**Si5GeN8 (I-4): determination of the biaxial strain in the (001) plane that yields a specified density**

Calculations with PBEsol in VASP were used to establish at which biaxial strain in the (001) plane the density of Si5GeN8 (I-4) comes to 3.94 g/cm³, with a tolerance of 0.01 g/cm³. Calculations are available only at -0.8, 0, +0.8 and +1.6 %.

Starting at 0 % gave 3.90 g/cm³. Because stretching a crystal usually lowers its density, a result that is too low indicates on which side the next setting lies. -0.8 % was therefore run, giving 3.93 g/cm³. The target is thus reached at -0.8 %, with 3.93 g/cm³, after two runs.